We search 9 crystals of space group P4/mmm that contain oxygen for an elastic constant C13 of 68.10 GPa within 2.00 GPa. The elastic constant C13 of each candidate is calculated separately with MACE-MPA-0+D3(BJ) in MACE. The formation energy of each candidate is known from earlier calculations. The values are listed below.

\begin{tabular}{lr}
\hline
candidate & formation energy (eV/atom) \\
\hline
Ba2HfTiO6 & -3.46 \\
Ba2ZrPbO6 & -2.70 \\
BaTiSO2 & -2.60 \\
LaScAl2O6 & -3.34 \\
Ba2InSbO6 & -2.34 \\
NaLaZr2O6 & -3.31 \\
BaCaSn2O6 & -2.41 \\
TiPbSeO2 & -1.73 \\
SrZrAl2O6 & -3.16 \\
\hline
\end{tabular}

Earlier results are available for crystals of space group P4/mmm that contain oxygen. They show that the elastic constant C13 mostly falls as the formation energy rises, so a higher formation energy points to a lower elastic constant C13. This guides the selection.

The first calculation, for Ba2HfTiO6, gives 99.78 GPa. Too high a result calls for a higher formation energy. The candidate Ba2ZrPbO6, at -2.70 eV/atom, gives 72.59 GPa. A straight line through the last two results puts the target at a formation energy of about -2.57 eV/atom. Of the remaining candidates, BaTiSO2 comes nearest, with -2.60 eV/atom. It gives 49.83 GPa. By the search rule and the results so far, the wanted crystal should have a formation energy from -2.70 eV/atom to -2.60 eV/atom. Among the untried candidates, none has a formation energy in this range. The search therefore ends here. The closest result is 72.59 GPa, obtained for Ba2ZrPbO6.